# Finding a target effective hole mass among crystals that contain gallium

We search 9 crystals that contain gallium for an effective hole mass of 0.433 mₑ, within 0.009 mₑ, running r2SCAN+D4 in VASP on a single candidate at each step. The table below collects the minimum direct gap of the candidates from earlier calculations.

```
candidate	structure	minimum direct gap (eV)
GaN	wurtzite	2.374
Al4GaInAs6	C222	1.767
GaP	wurtzite	1.764
Al2Ga3P5	R3m	2.286
Al2GaInSb4	P-4m2	0.887
Ga2SeS	P6_3mc	1.793
AlGa3As3P	Amm2	1.453
GaInS2	P6_3mc	1.489
Al5GaAs5P	Cm	2.064
```

The choice follows a trend in earlier results for crystals that contain gallium: where the minimum direct gap is larger, the effective hole mass is mostly larger as well.

The search begins with Al4GaInAs6. Its effective hole mass comes out at 0.237 mₑ. Since the value is too low, the next choice is GaN, with a larger minimum direct gap of 2.374 eV. The calculation returns 0.437 mₑ. The search therefore ends with this crystal as the one sought.